The question addressed was which of 10 crystals of space group P-4m2 attains a maximum zone-centre phonon frequency without LO shift of 277.25 cm⁻¹, within 10.00 cm⁻¹. The maximum zone-centre phonon frequency without LO shift was calculated successively for single candidates, using PET-MAD-S 1.6 with UPET 0.3.1.

The mean atomic mass, already known for each candidate, is listed in the following table.

| candidate | mean atomic mass (u) |
|---|---|
| Ca2Si3Pb3 | 98 |
| SiGe3 | 61 |
| HfSnC2 | 80 |
| MgCu2Se2 | 62 |
| MgZnTe2 | 86 |
| CsZrCuN2 | 63 |
| ReW7 | 184 |
| La2InAgSb4 | 123 |
| SiSn2C | 69 |
| Ga2SbAs | 84 |

Among crystals of space group P-4m2, a higher mean atomic mass has mostly been found together with a lower maximum zone-centre phonon frequency without LO shift in earlier results. The choice of the next candidate is guided by this. The first candidate was CsZrCuN2, for which a maximum zone-centre phonon frequency without LO shift of 531.55 cm⁻¹ was obtained. A result above the target was obtained, so La2InAgSb4 was selected, having a higher mean atomic mass of 123 u. The calculation gave 143.89 cm⁻¹. Drawing a straight line through the previous two results pointed to a mean atomic mass of about 102 u. Among those left, Ca2Si3Pb3 (98 u) was closest. Its result was 212.49 cm⁻¹. A linear estimate from the last two results placed the target at a mean atomic mass of about 74 u. The nearest candidate left was SiSn2C (69 u), which gave 526.13 cm⁻¹. A linear estimate from the last two results indicated a mean atomic mass of about 92 u. The nearest remaining candidate, MgZnTe2 (86 u), yielded 275.82 cm⁻¹. The search was concluded with MgZnTe2, whose value of 275.82 cm⁻¹ meets the target of 277.25 cm⁻¹. Altogether, five runs were needed.